Among 15 crystals of space group Cm, we are looking for a band gap of 2.958 eV, within 0.100 eV, calculating one candidate after another with PBE+D3(BJ) in Quantum ESPRESSO 7.5. For each candidate, the volume per atom is known from calculations done before. The values are:

```
candidate    volume per atom (Å³)
GaInSeS                     23.07
AlAuBr2Cl2                  25.95
InSb3Te6                    31.00
CdSn5O6                     17.36
AlCuBr2Cl2                  23.23
Al2GaBN4                     9.47
LiAlBr2Cl2                  22.67
AlInSe2                     23.82
HgPBr                       28.47
Sb4Te5Se                    30.09
Al2GaIn3Se6                 23.73
InBSbN                      18.15
BiSb3Te6                    31.86
In6TeSe4S                   26.29
AlAgBr2Cl2                  24.59
```

We lean on earlier results for crystals of space group Cm, in which a larger volume per atom mostly goes together with a smaller band gap. Starting with InSb3Te6, we get a band gap of 0.000 eV. The value is too low, so we went for CdSn5O6, which has a smaller volume per atom of 17.36 Å³. It gives 0.415 eV. The result is below the target, so the next pick has a smaller volume per atom. That is Al2GaBN4, with 9.47 Å³, and it gives 2.946 eV. With that, we have found the crystal we wanted, and no further candidates need checking.